At what share of Ge replaced by C does the mean nearest-neighbour distance of Si4Ge3Sn (P3m1) reach 2.445 Å, within 0.020 Å? Calculations with GFN1-xTB in tblite 0.8.0 answer the question. The calculations could be run only at 0, 33.3, 83.3 and 100 %.

The first run, at 83.3 %, gives 2.051 Å. The result lies below the target. A second run, at 100 %, is needed to find the direction. It yields 1.963 Å. A linear estimate from the last two runs puts the target near 9 %. We run at 0 %, the nearest setting. The result is 2.456 Å. With 2.456 Å at 0 %, the target of 2.445 Å is met. Three runs were needed in all.